How to find the biaxial strain in the (0001) plane that gives WMoSeS3 (P3m1) a wanted mean nearest-neighbour distance

At which biaxial strain in the (0001) plane does the mean nearest-neighbour distance of WMoSeS3 (P3m1) reach 2.417 Å, within 0.001 Å? We answer this with calculations using PBE+D3(BJ) in VASP 6.6.1. Runs are available at -2.25, -1.5, -0.75 and 0 % and at no other settings.

A first calculation at 0 % yields 2.426 Å. A value that is too high can be corrected with some basic physics: stretching a crystal usually moves its atoms apart. So we move to −1.5 %. This gives 2.417 Å. We are now close enough to the target of 2.417 Å, and the search is complete after two runs.